LaIn2BiO6 (P-3m1): adjusting biaxial strain in the (0001) plane to reach a set band gap

This search aimed to find the biaxial strain in the (0001) plane that brings the band gap of LaIn2BiO6 (P-3m1) to 1.25 eV, within 0.01 eV. All runs used PBEsol in GPAW. Runs were only possible at -2.4, -1.6, -0.8 and 0 %.

The search began at 0 %. The result was 1.47 eV.
After the first run at the end of the range gave too high a value, the only settings left were on one side of it. We ran -0.8 % next. The result was 1.39 eV.
The last two runs, joined by a straight line, pointed to about -2.20 %. The next run was at -2.4 %, the nearest available setting, and gave 1.25 eV.
This was close enough to 1.25 eV, which ended the search after three runs.